We seek the share of Te replaced by Se at which WTe2 (P6_3/mmc) has a density of 9.35 g/cm³, to within 0.02 g/cm³, and determine it with rev-vdW-DF2 calculations in Quantum ESPRESSO. We are restricted to the settings 0, 25, 50 and 75 %, since these are the only ones for which calculations can be run.

At 75 %, the starting point, the result is 9.30 g/cm³.

The first run used a setting at one end of the available range, and its value came out too low. Only the settings on one side of it therefore remain, and the next is 50 %, which gives 9.41 g/cm³. Here the search finds no suitable setting. The target of 9.35 g/cm³ falls between the results for 50 % and 75 %, yet both miss it by more than the tolerance. The best available choice is 75 %, with 9.30 g/cm³. Linear interpolation between the two results suggests the target would be met at about 64 %.